Among 10 crystals that contain nitrogen, a crystal with a basal-plane Drude plasma energy of 4.974 eV (tolerance 0.100 eV) was sought. Each candidate was calculated in turn with r2SCAN in the unnamed code. The volume per atom of each candidate was already known from earlier calculations and is listed below.

| candidate | structure | volume per atom (Å³) |
|---|---|---|
| Zr3CN2 | P-3m1 | 12.41 |
| Sc2ZrN3 | P-3m1 | 11.59 |
| Hf3CN2 | P-3m1 | 11.91 |
| TiN | R3m | 9.59 |
| TiVN | P4/nmm | 10.98 |
| Sc2HfN3 | P-3m1 | 11.43 |
| TiN | P6_3/mmc | 11.13 |
| TiN | NiAs type | 9.82 |
| Sc2TiN3 | P-3m1 | 10.63 |
| Ti3CN2 | P-3m1 | 9.69 |

The choice was guided by earlier results for crystals that contain nitrogen, among which a larger volume per atom mostly went with a higher basal-plane Drude plasma energy. TiN (NiAs type) was calculated first. Its basal-plane Drude plasma energy came out at 3.610 eV. To bring the value up, a larger volume per atom was needed. Sc2TiN3, at 10.63 Å³, was calculated and returned 4.958 eV. This crystal fulfilled the target, 4.974 eV, and the search ended after two runs.